Which of 12 crystals of three elements had a mean nearest-neighbour distance of 2.77 Å, within 0.02 Å? To find out, we calculated the mean nearest-neighbour distance of one candidate at a time, using PET-OMat-S in UPET.

To guide the search, we used the mean atomic mass, which was already known for all candidates. The table below gives it.

```json
[
  {"candidate": "Cu2NCl", "structure": "C2", "mean atomic mass (u)": 44},
  {"candidate": "MnFeP2", "structure": "Cm", "mean atomic mass (u)": 43},
  {"candidate": "Ga3AsP2", "structure": "Cc", "mean atomic mass (u)": 58},
  {"candidate": "Ga3InP4", "structure": "Amm2", "mean atomic mass (u)": 56},
  {"candidate": "NbAl3Ni2", "structure": "P4/mmm", "mean atomic mass (u)": 49},
  {"candidate": "YCrO3", "structure": "Pnma", "mean atomic mass (u)": 38},
  {"candidate": "TaNb2W3", "structure": "Amm2", "mean atomic mass (u)": 153},
  {"candidate": "ScRuGe", "structure": "P-62m", "mean atomic mass (u)": 73},
  {"candidate": "TaVO5", "structure": "Cmcm", "mean atomic mass (u)": 45},
  {"candidate": "InAgSe2", "structure": "Amm2", "mean atomic mass (u)": 95},
  {"candidate": "ZrHfSi2", "structure": "Pmc2_1", "mean atomic mass (u)": 81},
  {"candidate": "NiPdGe", "structure": "P4/nmm", "mean atomic mass (u)": 79}
]
```

We used a trend seen in earlier results for crystals of three elements: those with a higher mean atomic mass mostly had a larger mean nearest-neighbour distance. This guided which candidate we picked.

The search started with Ga3InP4. The calculation gave 2.41 Å. Since the value was too low, the next candidate needed a higher mean atomic mass. We took InAgSe2 (95 u), which gave 2.62 Å. We were below the target. Following the rule of thumb, we tried TaNb2W3, whose mean atomic mass of 153 u is higher. The result was 2.77 Å. Since this matched the target of 2.77 Å closely enough, we had found the crystal we wanted.